# Searching over biaxial strain in the (001) plane for a target density in Co9S8 (Fm-3m)

Here we search for one setting. What biaxial strain in the (001) plane brings the density of Co9S8 (Fm-3m) to 5.77 g/cm³? We accept any result within 0.01 g/cm³. The runs use UPET with PET-OMAD-S. Our choice is limited to -2, -1, 0, +1 and +2 %. Any other setting is outside what we can compute.

First try: 0 %. This gives 5.85 g/cm³.

Physics tells us that stretching a crystal usually lowers its density. The value is too high, so we step to +2 %. The result is 5.70 g/cm³.

Fit a straight line to the last two points. The target falls at roughly +1.1 %. So we run at +1 %, the nearest setting. We get 5.77 g/cm³.

This is within the tolerance, and the search ends. In total we made three runs.

For reference, the next table repeats each run from the text above, in the sequence in which the runs were carried out.

| strain (%) | density (g/cm³) |
|---|---|
| 0 | 5.85 |
| 2 | 5.70 |
| 1 | 5.77 |